For 9 crystals that contain magnesium, the task is to find one whose band gap equals 1.67 eV within 0.10 eV, by calculating the band gap of single candidates in VASP with optB86b-vdW. All structures were relaxed beforehand with PBEsol, and these geometries were kept for the present calculations. The candidates and their previously known mean atomic masses are as follows.

| candidate | mean atomic mass (u) |
|---|---|
| Mg5Sn2O7 (C2/m) | 33.6 |
| MgPbBi2 (P4/mmm) | 162.4 |
| MgZnPb3Te5 (Cm) | 134.9 |
| Mg5Cd2O7 (C2/m) | 32.7 |
| Mg2TiO4 (P-3m1) | 22.9 |
| MgHgTeSe (R3m) | 107.9 |
| MgZnCd3Te5 (Cm) | 106.5 |
| Mg5Zn2O7 (C2/m) | 26.0 |
| Sr2MgMoO6 (I4/m) | 39.1 |

In earlier results for crystals that contain magnesium, the mean atomic mass and the band gap mostly move in opposite directions: a higher mean atomic mass goes with a smaller band gap. This trend is used in selecting the next candidate.

Starting with Mg5Sn2O7, a value of 1.10 eV was obtained. Being below the target, the result points to a lower mean atomic mass. For Mg2TiO4 (mean atomic mass 22.9 u), the calculation gave 4.44 eV. A straight line through the last two results put the target at a mean atomic mass of about 31.8 u. Of the remaining candidates, Mg5Cd2O7 came nearest (32.7 u) and gave 1.72 eV. This crystal reproduces 1.67 eV within the tolerance and is therefore the one that was looked for.